## Tuning the band gap of La2TeS2 (I4/mmm) by pressure

At which pressure does the band gap of La2TeS2 (I4/mmm) come to 1.04 eV? The tolerance is 0.01 eV. Runs are done with PBE+D3 in SIESTA 5.4.2. The available settings are 0, 2, 4 and 6 GPa. No others can be run.

First setting 4 GPa. The value comes out as 0.87 eV. The value lies below the target. A second run at 6 GPa should show the direction. It gives 0.78 eV. The last two points on a straight line give about 0.2 GPa for the target. The run goes to 0 GPa, the nearest option, and gives 1.04 eV. The value is within the tolerance. The target was 1.04 eV. Runs made: three runs.

All runs are listed below in the order they were made.

| pressure (GPa) | band gap (eV) |
|---|---|
| 4 | 0.87 |
| 6 | 0.78 |
| 0 | 1.04 |